Using GPAW 26.7.0 with PBE, electron affinity is calculated candidate by candidate to find which of 15 films with (110) faces reaches 3.9 eV within 0.1 eV.

As a starting point, the table below gives the mean nearest-neighbour distance of each candidate from earlier calculations.

| candidate | crystal structure | film | mean nearest-neighbour distance (Å) |
|---|---|---|---|
| Ga2AsN(110) | – | 8 Å, N at the surface | 2.132 |
| LiI(110) | rock salt | 6.4 Å | 2.912 |
| SrS(110) | rock salt | 10.7 Å | 2.945 |
| MgCdO2(110) | P4/mmm | 4.6 Å | 2.162 |
| CuBS2(110) | I-42d | 7.1 Å | 1.981 |
| GeSe2(110) | I-42d | 8.5 Å | 2.318 |
| KCl(110) | – | 8 Å, K at the surface | 3.284 |
| CsKI2(110) | – | 11 Å, K at the surface | 3.611 |
| GaAgSe2(110) | I-42d | 8.6 Å | 2.461 |
| BaS(110) | rock salt | 9.1 Å | 3.043 |
| BaSe(110) | rock salt | 18.9 Å | 3.249 |
| ScN(110) | rock salt | 9.6 Å | 2.121 |
| LiCl(110) | rock salt | 20.0 Å | 2.496 |
| AlSb(110) | zinc blende | 13.2 Å | 2.680 |
| NaI(110) | rock salt | 11.3 Å | 3.170 |

Within films with (110) faces, previous results link a larger mean nearest-neighbour distance mostly to a smaller electron affinity. The next candidate is chosen with this in mind.

The calculation for ScN(110) comes first and returns 2.9 eV. A smaller mean nearest-neighbour distance is needed, and CuBS2(110) (1.981 Å) is calculated next, returning 3.9 eV. Since this agrees with the target of 3.9 eV, the search ends with this crystal.